Problem: among 9 crystals with the cubic Laves structure that contain tin, find one with a volume per atom within 0.5 Å³ of 19.1 Å³. Method: PBE, in VASP 6.6.1, calculating one candidate after another. For each candidate, the mean atomic mass is known in advance. It is listed here.

| candidate | mean atomic mass (u) |
|---|---|
| SnO2 | 50 |
| Ti2Sn | 71 |
| Si2Sn | 58 |
| Sn2Br | 106 |
| Sn2Pb | 148 |
| RbSn2 | 108 |
| Ru2Sn | 107 |
| LiSn2 | 81 |
| Ta2Sn | 160 |

Earlier calculations on crystals with the cubic Laves structure that contain tin show that the volume per atom mostly increases with the mean atomic mass. This rule, which we apply only to crystals with the cubic Laves structure that contain tin, guides the choice.

1. For the first candidate, SnO2, we obtain a volume per atom of 12.9 Å³.
2. We are below the target, so we move to LiSn2, with a higher mean atomic mass of 81 u. Its result is 28.4 Å³.
3. The linear estimate from the last two results is a mean atomic mass of about 62 u. We take Si2Sn, whose mean atomic mass of 58 u is nearest, and obtain 19.0 Å³.

We have found the crystal we were looking for, which ends the search.